At which biaxial strain in the (11-20) plane does the density of GaSe (NiAs type) reach 5.65 g/cm³, within 0.01 g/cm³? We answer this with calculations using PBE in VASP. The calculations can be done only at 0, +1, +2 and +3 %.

The first setting tried is 0 %. It yields 5.73 g/cm³.

The last result was too high. The next step follows from the fact that stretching a crystal usually lowers its density. We therefore try +2 %. The run gives 5.57 g/cm³.

The last two runs give a linear estimate of about +1.0 %. The nearest available setting is +1 %. There we get 5.65 g/cm³.

This value is close enough to the target. No further runs are needed.

The next table collects the runs described so far. They are listed in the order they were made.

```
strain (%)	density (g/cm³)
0	5.73
2	5.57
1	5.65
```